**Selecting one of the crystals that contain antimony by its effective hole mass**

Calculations with HSE06 in VASP were made one candidate at a time to find which of 11 crystals that contain antimony had an effective hole mass of 1.525 mₑ, with a tolerance of 0.090 mₑ. The crystal structures had been relaxed beforehand with r2SCAN. Values of the minimum direct gap, known for each candidate from earlier work, are given in the table below.

| candidate | structure | minimum direct gap (eV) |
|---|---|---|
| Hf2InPt2Sb | I-42d | 1.2 |
| Ag2BiSbO4 | C2 | 2.1 |
| Al4SbAs2P | P-42m | 1.2 |
| Cs2BiSbO4 | C2 | 3.3 |
| B3Sb2As | P3m1 | 1.8 |
| B5SbAs4 | R3m | 2.5 |
| Hf2AlPt2Sb | I-42d | 1.4 |
| Sr2Ca2BiSbO | I4mm | 1.5 |
| Ga4BSb2As3 | R3m | 0.4 |
| K2BiSbO4 | C2 | 2.7 |
| PtSbAs | P2_13 | 0.8 |

Earlier results for crystals that contain antimony had shown that those with a larger minimum direct gap mostly had a larger effective hole mass, and this guided the choice.

Starting with Ga4BSb2As3, the calculation gave 0.161 mₑ. This was too low, so a crystal with a larger minimum direct gap was taken next: Sr2Ca2BiSbO, whose minimum direct gap was 1.5 eV. It gave 0.259 mₑ. The value lay below the target. The next candidate therefore had a larger minimum direct gap: B5SbAs4, with 2.5 eV, which gave 0.272 mₑ. Since the result was too low, the search moved to Cs2BiSbO4, a crystal with a larger minimum direct gap of 3.3 eV. Its value was 3.405 mₑ. A linear estimate from the last two results placed the target near a minimum direct gap of 2.8 eV. The closest remaining candidate was K2BiSbO4, with 2.7 eV, which gave 1.520 mₑ. With this, the crystal in question had been found, and the search concluded.